Using MACE-MPA-0+D3(BJ) in MACE, the maximum zone-centre phonon frequency without LO shift is calculated for one candidate after another, in order to find which of 11 crystals of space group C2 reaches 545.7 cm⁻¹ within 30.0 cm⁻¹. Earlier calculations give the following values of mean nearest-neighbour distance for the candidates.

| candidate | mean nearest-neighbour distance (Å) |
|---|---|
| AlGaP2Se8 | 2.2625 |
| AlGaP2S8 | 2.0874 |
| RbCuH2O2 | 1.4142 |
| Si2SnCO8 | 1.5651 |
| Si2GePbO8 | 1.6843 |
| LiCuAg6O4 | 2.0581 |
| SiPbCl6 | 2.3175 |
| In2Cu2TeS3 | 2.3810 |
| P4S3O3 | 1.8059 |
| Si2CO6 | 1.4926 |
| Al5Ga2As7 | 2.4529 |

Among crystals of space group C2, the maximum zone-centre phonon frequency without LO shift has in earlier results mostly fallen as the mean nearest-neighbour distance rises, and the search is guided accordingly.

The search begins with AlGaP2Se8. Its maximum zone-centre phonon frequency without LO shift is calculated to be 396.1 cm⁻¹. The value is too low. Taking AlGaP2S8 next, whose mean nearest-neighbour distance is 2.0874 Å and thus smaller, gives 528.8 cm⁻¹. This lies within the tolerance, and the crystal is accordingly the one sought.